The question is at which pressure the lattice parameter b of CdSnO2 (P2_1/m) comes to 3.43 Å to within 0.01 Å. It is answered by calculations with PET-MAD-S 1.6+D3(BJ) in UPET. The available settings are limited to 0, 2, 4 and 8 GPa, and each run uses one of these.

Run 1, at 8 GPa, gives 3.28 Å. The current result is too low. It is known that pressure usually shortens the lattice parameters, so the search moves to 2 GPa, where the value is 3.43 Å. The result agrees with the target of 3.43 Å to within the tolerance, so the search is complete after two runs.